Here 16 crystals that contain sulfur are checked one at a time for a density of 4.473 g/cm³, to within 0.200 g/cm³, using PET-MAD-S 1.6+D3(BJ) in UPET.

The mean atomic mass of each candidate is known in advance and listed here.

| candidate | mean atomic mass (u) |
|---|---|
| IrSbS (Pmn2_1) | 115.35 |
| Hf2Se3S (Cm) | 104.33 |
| KBiS2 (R-3m) | 78.05 |
| MgZn2CdS4 (Pm) | 49.46 |
| Ag2GeS3 (Cmc2_1) | 64.09 |
| GaInS2 (P3m1) | 62.17 |
| Bi3SbTe3SeS2 (Cm) | 127.46 |
| FeS2 (Pnnm) | 39.99 |
| Sn2SeS3 (Cm) | 68.76 |
| W2Se3S (P3m1) | 106.11 |
| HfSn4Se2S8 (P3m1) | 71.18 |
| W4Se5S3 (Cm) | 102.20 |
| Ga2S3 (R-3c) | 47.13 |
| Ga2In2TeSeS2 (P3) | 79.97 |
| CdS (P6_3mc) | 72.23 |
| Al8Te2Se3S3 (P3m1) | 50.26 |

In earlier results for crystals that contain sulfur, the density was mostly higher where the mean atomic mass was higher. This helps decide which candidate to try.

Candidate one is CdS, which gives 4.803 g/cm³.

The result is too high. We move to Sn2SeS3, whose mean atomic mass is lower at 68.76 u, and get 4.816 g/cm³.

With Sn2SeS3 the result moved further from the target, so the mean atomic mass is only a rough guide. We continue. Since the result is too high, we turn to Ag2GeS3, which has a lower mean atomic mass (64.09 u). It gives 4.875 g/cm³.

The result for Ag2GeS3 moved away from the target, against the rule of thumb. So the mean atomic mass is not all that counts. Since the result is too high, we turn to GaInS2, which has a lower mean atomic mass (62.17 u). It gives 4.346 g/cm³.

This crystal meets the target, and we stop.